**Crystals of space group Pm with a chosen effective electron mass**

Among 13 crystals of space group Pm, one is wanted with an effective electron mass of 0.534 mₑ, give or take 0.030 mₑ. The effective electron mass comes from PBE calculations in SIESTA, run for one candidate at a time.

Here are the candidates together with their band gap, as found in earlier calculations.

| candidate | band gap (eV) |
|---|---|
| Hf3Si2GeN8 | 2.09 |
| CaZn3O4 | 1.45 |
| BaSrPb2S4O16 | 4.21 |
| MgZn2CdO4 | 0.86 |
| RbNaH2O2 | 2.50 |
| Mg6ZnCd3O10 | 1.75 |
| Ge2SnN4 | 0.66 |
| Ga3InN4 | 0.81 |
| Sr2SeSO6 | 3.47 |
| Ge2SeSO6 | 2.32 |
| Zn8Te3Se2S3 | 0.89 |
| La2YScO6 | 3.53 |
| Mg6Zn3CdO10 | 2.34 |

As a guide, earlier results show that crystals of space group Pm with a larger band gap mostly have a larger effective electron mass. The search starts with Ge2SnN4, which gives 0.174 mₑ. To bring the value up, a crystal with a larger band gap is needed. Hf3Si2GeN8, with a band gap of 2.09 eV, gives 0.431 mₑ. The last two results, joined by a straight line, suggest a band gap of about 2.66 eV. Next is therefore RbNaH2O2, at 2.50 eV, the nearest remaining candidate, giving 0.513 mₑ. This is the crystal that was being looked for, so the search ends here.